The aim is to find which of 8 films that contain carbon has a work function of 5.0 eV to within 0.1 eV. Candidates are taken one at a time and calculated with PBEsol in GPAW.

From earlier calculations, the mean nearest-neighbour distance of each candidate is already known. The values are listed below.

| candidate | crystal structure | film | mean nearest-neighbour distance (Å) |
|---|---|---|---|
| GePb3C2(11-20) | P3m1 | 5.9 Å | 2.178 |
| HfTi2Nb3C6(100) | C2/m | 19.9 Å | 2.155 |
| Ti3Si2C(100) | – | 10 Å, C at the surface | 2.231 |
| SiC(11-20) | P3m1 | 7.7 Å | 1.728 |
| Ga10Sn3C2(0001) | – | 12 Å, Sn at the surface | 2.203 |
| ZrTa2C3(10-10) | P-3m1 | 8.3 Å | 2.087 |
| TiTaC(11-20) | R3m | 7.7 Å | 2.076 |
| KAgMo2C2(11-20) | P-6m2 | 6.2 Å | 2.243 |

In films that contain carbon, as earlier results show, the work function mostly decreases as the mean nearest-neighbour distance becomes larger. This served as our guide in the search.

1. Our first candidate, TiTaC(11-20), gives a work function of 3.4 eV.
2. The result is below the target. We therefore pick SiC(11-20), whose mean nearest-neighbour distance is smaller at 1.728 Å, and obtain 4.9 eV.

This crystal is the one the search was after. Finding it took two runs in total.